The aim of this numerical experiment is to find the strain along [010] under uniaxial stress at which the volume per atom of Ni2SiGe (Pmn2_1) reaches 12.522 Å³, within 0.005 Å³, using PBEsol calculations in VASP. The setup permits computations at -1, 0, +1 and +2 %, and no further settings are included in the series.

Starting at 0 %, we obtain 12.468 Å³.

As the current result is too low and stretching a crystal usually gives it more volume, the search continues on the side this indicates, with +2 %. That run gives 12.525 Å³.

The target of 12.522 Å³ is thus met within the tolerance, which concludes the search.